**A search for a given formation energy among crystals that contain iodine**

We search 14 crystals that contain iodine for a formation energy of -0.3548 eV/atom, within 0.0600 eV/atom, using LDA calculations in SIESTA 5.4.2, one candidate after another.

For each candidate, the volume per atom was obtained in earlier calculations. The values are collected here.

| candidate | structure | volume per atom (Å³) |
|---|---|---|
| WMoSb2I2 | P-6m2 | 23.10 |
| NbBiI | P3m1 | 26.76 |
| SnBi2P2I2 | R3m | 28.13 |
| Mg2PbI6 | R3m | 34.31 |
| Zn2AsI | R3m | 25.79 |
| CuAgI2 | P3m1 | 29.05 |
| InCuI4 | P-3m1 | 30.15 |
| Cu2SeI2 | Pmmm | 28.97 |
| WMoAs2I2 | P-6m2 | 20.61 |
| GaCuI4 | C2/m | 29.17 |
| WSbI | P-6m2 | 23.13 |
| MnGaSe2I | P2/m | 24.42 |
| LiTlI2 | P4/mmm | 30.62 |
| SrCaPI | Pmm2 | 39.40 |

For crystals that contain iodine, the volume per atom and the formation energy mostly move in opposite directions in earlier results, with a larger volume per atom going with a lower formation energy. The choice below follows this.

First, WSbI is calculated, giving 0.3875 eV/atom.

Since the result is too high, we pick a crystal with a larger volume per atom, namely CuAgI2 (29.05 Å³), and get -0.3512 eV/atom.

This crystal matches the target of -0.3548 eV/atom within the tolerance, so it is the one we were looking for.